## Which of the crystals that contain carbon has the desired Young's modulus

The aim of this search is to find which of 12 crystals that contain carbon has a Young's modulus of 246.3 GPa, within 10.0 GPa. The Young's modulus is calculated with PET-MAD-S 1.6 in UPET 0.3.1 for one candidate at a time. Earlier calculations give the formation energy for each candidate, as shown in the following table.

```
candidate          formation energy (eV/atom)
GeSnC14 (Imm2)                          1.020
TaNbVCN2 (Amm2)                        −0.916
SrTaNb2C6 (Cm)                         −0.047
HfTi2CN2 (I4mm)                        −1.710
MgZn2C3N6 (C2/m)                       −0.379
Ta2Nb3C2N3 (Amm2)                      −1.013
Al4SiC2 (R3m)                           0.126
Si8GeSnC10 (R3m)                       −0.094
Nb4P3C (P3m1)                          −0.770
TaRuWC (P-6m2)                         −0.241
SiGePb4C2 (Pm)                          1.016
GePb3C2 (P2_1)                          1.114
```

Earlier results for crystals that contain carbon indicate that a higher formation energy mostly goes together with a lower Young's modulus. The choice of candidates was based on this. For Ta2Nb3C2N3, the first candidate, the Young's modulus is 436.8 GPa. With the result too high, Al4SiC2 is chosen next for its higher formation energy of 0.126 eV/atom. It gives 93.7 GPa. A linear estimate from the two most recent results places the target near a formation energy of −0.381 eV/atom. Among the crystals left, MgZn2C3N6, with −0.379 eV/atom, is closest and yields 106.5 GPa. As this is below the target, the next candidate is TaNbVCN2, whose formation energy of −0.916 eV/atom is lower. Its calculation yields 373.2 GPa. The last two results define a straight line that reaches the target at a formation energy of about −0.660 eV/atom. Of the candidates not yet calculated, Nb4P3C (−0.770 eV/atom) is closest, and its result is 240.5 GPa. This crystal therefore meets the target of 246.3 GPa, and no further candidates need to be examined.